Among 9 crystals of space group P-3m1, a crystal with a volume per atom of 12.4 Å³, within 0.4 Å³, is sought. The candidates are calculated individually with MACE-MPA-0 in MACE.

The mean atomic mass of each candidate is already known and is listed below.

| candidate | mean atomic mass (u) |
|---|---|
| SrHfAl2O6 | 42 |
| NiCuSn2 | 90 |
| La2YScO6 | 51 |
| HgPb2Se3 | 142 |
| Cr2CN | 33 |
| Hf3C2N | 96 |
| ZrHfNbN3 | 67 |
| Ge3Se2S | 68 |
| BaSr2Zr3O9 | 49 |

Earlier results for crystals of space group P-3m1 show that those with a higher mean atomic mass mostly also have a larger volume per atom. This relation guides the choice of the next candidate. La2YScO6 is calculated first. Its volume per atom is 16.8 Å³. The last value being too high, Cr2CN follows, with a lower mean atomic mass of 33 u. It returns 9.4 Å³. A straight line through the last two results puts the target at a mean atomic mass of about 40 u. Of the remaining candidates, SrHfAl2O6 comes closest (42 u), and it gives 12.2 Å³. This candidate satisfies the target within the tolerance, which completes the search after three runs.